The question here is at which thickness of a film with (10-10) faces the band gap of CdSe (wurtzite) reaches 2.7 eV, to within 0.1 eV. We answer it with HSEsol calculations in VASP 6.6.1. The geometries used here come from an earlier relaxation with LDA. The runs are restricted to 3.7, 7.4, 11.1 and 14.8 Å. No other settings can be used.

We start at 11.1 Å, which gives 2.0 eV.

This is below the target. With only one point, the direction is not yet clear, so we try 3.7 Å next, which gives 2.7 eV.

That is close enough to the target of 2.7 eV, and the search stops after two runs.